For ScHf2Nb (Pmm2), the lattice parameter a depends on share of Hf replaced by Na. The aim is a value of 3.1433 Å, within 0.0040 Å. The calculations are done with MACE-MPA-0 in MACE 0.3.16. The settings at which a calculation may be performed are restricted to 0, 6.25, 12.5 and 25 %.

The search begins at 6.25 %. There the value is 3.1350 Å. The value is too low. With one run, the direction is open. A second run at 0 % yields 3.1198 Å.

A linear estimate puts the target near 9.7 %. The nearest setting available is 12.5 %. There the result is 3.1564 Å. Between 6.25 % and 12.5 % there is no other setting. The target, 3.1433 Å, falls between their results. Neither is close enough. The best result is 3.1350 Å, from 6.25 %. Interpolating linearly gives an estimate of about 8.7 %.